To locate the biaxial strain in the (001) plane that brings the density of states near the Fermi level of NiPdPtRu3 (Pmm2) to 1.460 states/eV per atom (tolerance 0.005 states/eV per atom), we carried out a series of LDA calculations with FLEUR MaX-R8.1. The structures entering these calculations had been optimized with PBE. Calculations are available only at the following settings: -1, 0, +1 and +2 %.

The search started at +1 % with a result of 1.534 states/eV per atom. As the result lies above the target and a single run does not indicate which way to proceed, we tried -1 %, which gives 1.458 states/eV per atom. The result is within the tolerance, so no further runs were required.